Here is how I searched the 10 crystals of space group P3m1 for one with a Fermi velocity of 4.79 ×10⁵ m/s, to within 0.20 ×10⁵ m/s. Each Fermi velocity was calculated separately with PBEsol in VASP 6.6.1. Each candidate's mean nearest-neighbour distance was already available from earlier calculations, and the table below lists them.

```json
[
  {"candidate": "InAu2Pd", "mean nearest-neighbour distance (Å)": 2.76},
  {"candidate": "CoCuMo2", "mean nearest-neighbour distance (Å)": 2.55},
  {"candidate": "HfTaC", "mean nearest-neighbour distance (Å)": 2.21},
  {"candidate": "HfWN2", "mean nearest-neighbour distance (Å)": 2.00},
  {"candidate": "CdCuO2", "mean nearest-neighbour distance (Å)": 2.03},
  {"candidate": "EuGeP2", "mean nearest-neighbour distance (Å)": 2.43},
  {"candidate": "MoSiC2", "mean nearest-neighbour distance (Å)": 1.93},
  {"candidate": "InCuAuSn", "mean nearest-neighbour distance (Å)": 2.66},
  {"candidate": "BeGeBi2", "mean nearest-neighbour distance (Å)": 2.58},
  {"candidate": "CrFeAsP", "mean nearest-neighbour distance (Å)": 2.33}
]
```

Among crystals of space group P3m1, a larger mean nearest-neighbour distance has mostly gone with a higher Fermi velocity in earlier results, which helped decide which candidate to try. My first choice was CrFeAsP, and its Fermi velocity turned out to be 3.14 ×10⁵ m/s. The value fell short, so I went on to CoCuMo2, whose mean nearest-neighbour distance of 2.55 Å is larger. It came out at 3.56 ×10⁵ m/s. That is too low, so next I took a crystal with a larger mean nearest-neighbour distance: InCuAuSn, whose mean nearest-neighbour distance is 2.66 Å. It gave 10.68 ×10⁵ m/s. From a straight line through the last two results I estimated a mean nearest-neighbour distance of about 2.57 Å, and BeGeBi2, at 2.58 Å, was the closest one still untried. Its result was 5.22 ×10⁵ m/s. The short answer is that we did not find it. Everything we have computed points to a mean nearest-neighbour distance between 2.55 Å and 2.58 Å, and the rule guiding the search says the same, yet no remaining candidate sits in that interval. Across all four runs, the result that came closest was that of BeGeBi2, with 5.22 ×10⁵ m/s.